### Which of the crystals that contain oxygen meets a target elastic constant C44?

Using SevenNet 0.13.0 at the SevenNet-0+D3(BJ) level, we calculate the elastic constant C44 of 12 crystals that contain oxygen one at a time until a value of 108 GPa, within 4 GPa, is found. The formation energy of each candidate, known from earlier calculations, is listed below.

| candidate | structure | formation energy (eV/atom) |
|---|---|---|
| LuGa2InO6 | P-3m1 | -2.365 |
| AlGaIn2O6 | R-3 | -2.020 |
| In2CdO4 | spinel | -1.547 |
| Al3InO6 | R3 | -2.716 |
| MgZnCd2O4 | P3m1 | -1.531 |
| TiSiO4 | I4_1md | -2.861 |
| Y4HfGe3O14 | R-3m | -2.963 |
| BaTaNO2 | P4mm | -2.450 |
| ScGaCu2O4 | P-3m1 | -1.870 |
| LaGa2BiO6 | R3 | -2.212 |
| HfCdO3 | R3c | -2.618 |
| Y4HfSi3O14 | R-3m | -3.314 |

In the case of crystals that contain oxygen, earlier work shows that a higher formation energy is largely associated with a lower elastic constant C44, and the search is steered accordingly.

1. BaTaNO2 is calculated first and gives 97 GPa.
2. As this falls short of the target, a crystal with a lower formation energy is chosen next: HfCdO3, with -2.618 eV/atom, which gives 74 GPa.
3. The calculation for HfCdO3 runs against the rule of thumb, moving away from the target, so the formation energy cannot be the only guide. We continue with the remaining candidates. With the value too low, a lower formation energy is sought, and Y4HfGe3O14 (-2.963 eV/atom) is selected. It returns 105 GPa.

As this matches the target within the tolerance, the crystal sought has been found and the search terminates.